Finding the share of Si replaced by V that gives MgZnSi2O6 (R3) the wanted gap between filled and empty levels

Calculations with the unnamed plane-wave code at the HSE03 level are employed to determine the share of Si replaced by V at which the gap between filled and empty levels of MgZnSi2O6 (R3) equals 2.957 eV within 0.020 eV. The geometries entering these calculations stem from an earlier relaxation with PBEsol. Because runs can be performed only at 0, 7.14, 12.5 and 25 %, the discussion that follows is confined to these settings.

The opening run is made at 7.14 % and returns 2.988 eV. Being too high, the value calls for a second run to find the direction, and at 0 % this yields 6.380 eV. Reversing direction after a step the wrong way, the search continues at 12.5 % and obtains 2.946 eV. This value is within the tolerance of the target, so no further runs were needed, and the search was complete after three runs.